We determine, with LDA calculations in VASP, the share of Te replaced by S that brings the volume per atom of Sc2GeTe4 (I-4m2) to 21.582 Å³ within 0.400 Å³. The available settings are limited to 0, 25, 50, 75 and 100 %.

We start at 0 %, which gives 27.273 Å³. The value from the first run, at the end of the range, is too high. The search therefore continues on the one remaining side with 25 %, which yields 25.668 Å³.

Drawing a straight line through the last two results gives about 89 % for the target. We use 100 %, the nearest available setting, and obtain 19.434 Å³. From a linear estimate through the last two points, the target lies at about 74 %. The run at the nearest available setting, 75 %, gives 21.355 Å³. With this result inside the tolerance, the search is complete after four runs.